Screening crystals with the wurtzite structure for a target band gap

The task here is to pick out, from 9 crystals with the wurtzite structure, one with a band gap of 1.17 eV to within 0.05 eV. The band gap is calculated one crystal after another, using WC in Elk. These runs start from structures that r2SCAN had already relaxed. Known mean atomic mass for all candidates:

| candidate | mean atomic mass (u) |
|---|---|
| InP | 72.90 |
| InAs | 94.87 |
| InN | 64.41 |
| CdS | 72.23 |
| InSb | 118.29 |
| BN | 12.41 |
| PdTe | 117.01 |
| BP | 20.89 |
| ZnO | 40.69 |

Earlier results for crystals with the wurtzite structure show that those with a higher mean atomic mass mostly have a smaller band gap. That guides which candidate to try. I started with ZnO, which gives a band gap of 0.70 eV. Too low. Going to a lower mean atomic mass, I picked BP (20.89 u), which gives 0.90 eV. The result is below the target, so the next candidate should have a lower mean atomic mass. BN has 12.41 u and comes out at 5.03 eV. Nothing found after three runs. The goal was 1.17 eV, and the results point to a mean atomic mass somewhere between 12.41 u and 20.89 u. No candidate left to try sits in that range. The nearest value came from BP, with 0.90 eV.